Setting the minimum direct gap of CaZn2O3 (P3m1) by varying the pressure

Which pressure gives CaZn2O3 (P3m1) a minimum direct gap of 3.043 eV, within 0.010 eV? We address this with HSE06@PBE calculations in GPAW. All structures had been relaxed with PBEsol before these calculations. Calculations are available only at 0, 3, 6 and 12 GPa.

We start at 0 GPa. This gives 2.977 eV. Starting from the end of the range gives a value that falls short of the target. All remaining settings lie on one side. The next choice is 3 GPa, giving 3.039 eV. The target, 3.043 eV, is thus met within the tolerance. In total the search took two runs.